A target band gap among crystals of three elements

The question is which of 11 crystals of three elements has a band gap of 3.63 eV, within 0.10 eV. We calculate the band gap with HSE03 in VASP, one candidate at a time. The structures weren't relaxed again. They had been relaxed with PBEsol before.

The table gives the mean atomic mass for each candidate, which we have already.

| candidate | structure | mean atomic mass (u) |
|---|---|---|
| SrZrO3 | Imma | 45.37 |
| AgHF2 | R-3m | 36.72 |
| Pb7Se3S4 | R-3m | 129.68 |
| GaInSe2 | Pmn2_1 | 85.62 |
| Be3CdO4 | Amm2 | 25.43 |
| Pb5Te4S | I4/mmm | 157.85 |
| La2SeO2 | P-3m1 | 77.76 |
| ZrTiSe4 | I-4m2 | 75.83 |
| PbTiO3 | Amm2 | 60.61 |
| ScBiO3 | Cc | 60.39 |
| FeAgF4 | Cmmm | 39.95 |

Earlier results for crystals of three elements show that those with a higher mean atomic mass mostly have a smaller band gap. That gives us a way to choose the next candidate. For the first run we take PbTiO3 and get 2.81 eV. The result is below the target, so we pick a crystal with a lower mean atomic mass, namely FeAgF4 at 39.95 u, and get 1.97 eV. The rule of thumb doesn't hold for FeAgF4: the result got further from the target, so other things matter besides the mean atomic mass. We're under the target, so the next candidate should have a lower mean atomic mass. Be3CdO4 has 25.43 u, and it comes out at 3.67 eV. This result falls within the tolerance, which makes this crystal the one being looked for.